We want to know at which biaxial strain in the (10-10) plane the band gap of AlAs (wurtzite) comes to 1.518 eV, give or take 0.020 eV. The calculations were done with PBE in Quantum ESPRESSO 7.5. I should say that runs are possible at -3, -2, -1 and 0 % and at nothing in between.

Starting at 0 %, the result was 1.663 eV. Next comes -2 %, with a result of 1.477 eV. The reason for this choice is that the first run, at an end of the available settings, gave a value that was too high, which leaves only one side open. Between -2 % and 0 % the result passes the target, so -1 % was next. It came out at 1.587 eV. The two neighbouring settings -2 % and -1 % give results on either side of 1.518 eV, and neither is within the tolerance. The better of them is -2 %, with 1.477 eV. A straight line between the two results meets the target at about -1.6 %, which falls between the available settings.